**A search through crystals of space group P-4m2 for a specific volume per atom**

Out of 9 crystals of space group P-4m2, the goal is one with a volume per atom of 32.07 Å³, within 0.50 Å³. Candidates are calculated one after another with LDA in CP2K 2026.2.

For each candidate the mean atomic mass is already available:

| candidate | mean atomic mass (u) |
|---|---|
| InBSb2 | 92.3 |
| GeC3 | 27.2 |
| Zn2TeS | 72.6 |
| ZnCd3Te4 | 114.1 |
| In2AsP | 83.9 |
| TiSiS4 | 34.0 |
| CsKMgSe2 | 70.9 |
| Si14GeSn | 36.5 |
| Al3InP4 | 40.0 |

What helps in picking candidates is that, for crystals of space group P-4m2, earlier results mostly pair a higher mean atomic mass with a larger volume per atom.

The calculation for GeC3, the first candidate, gives 8.26 Å³. We are below the target, so I chose ZnCd3Te4, which has a higher mean atomic mass (114.1 u). The calculation gives 31.92 Å³. So this crystal is the one, found after two runs.